This section determines the strain along [0001] under uniaxial stress for which Cu5AuSn6 (P-3m1) attains a volume per atom of 20.01 Å³, to within 0.01 Å³, using PET-OMat-S calculations in UPET. The calculations are possible at the settings -1.5, -0.75, 0, +0.75 and +1.5 % and at no others.

At 0 %, the first run gives a value of 20.11 Å³. So far the value is too high. Since stretching a crystal usually gives it more volume, the next setting should lie on the side that corrects this, and -0.75 % was chosen. It gave 20.05 Å³. A linear estimate from the last two points puts the target at roughly -1.25 %. The next run is therefore made at -1.5 %, the nearest available setting, and gives 19.99 Å³. Since the target of 20.01 Å³ falls between the results for -1.5 % and -0.75 %, and these are neighbouring settings, no setting in between is available to try. Neither result is within the tolerance, so the search stops here. The better of the two is -1.5 %, with 19.99 Å³, and interpolating linearly gives about -1.25 % as the point where the target would be met.